Exercise: find the strain along [110] under uniaxial stress for which the transverse strain of SrHfO3 (I4/mcm) equals 0.15 % to within 0.03 %. We use PBEsol, as implemented in VASP. Only the settings -1.5, -0.75, +0.75 and +1.5 % are available for the calculations.

The first run is at +1.5 %. It gives -0.26 %. Physics helps here: a crystal that is stretched in one direction usually shrinks across it. The current value is too low. So we move to +0.75 %. Its result is -0.13 %.

From the last two points, a straight line predicts the target at roughly -0.87 %. We choose -0.75 %, which is closest. The result is 0.13 %. This lies within the tolerance, so we are done.